At which biaxial strain in the (0001) plane does LaGaO3 (R-3c) have a minimum direct gap of 3.864 eV, within 0.030 eV? To be answered by rev-vdW-DF2 calculations in CP2K. Crystal structures were relaxed with PBEsol before these calculations. Runs are available only at -1.5, -0.75, 0, +0.75 and +1.5 %.

At -1.5 %: 4.050 eV. Result of the first run is above the target. That run already sat at the limit of the range, so the search can only move one way. -0.75 % gives 3.926 eV. Continue further, to +0.75 %: 3.580 eV. The results at -0.75 % and +0.75 % enclose the target, so 0 % is next. Result: 3.753 eV. Neither -0.75 % nor 0 % gives a value within tolerance, although the target of 3.864 eV lies between the two results and no setting exists between them. -0.75 % is nearer, at 3.926 eV. Interpolated setting for the target: about -0.48 %.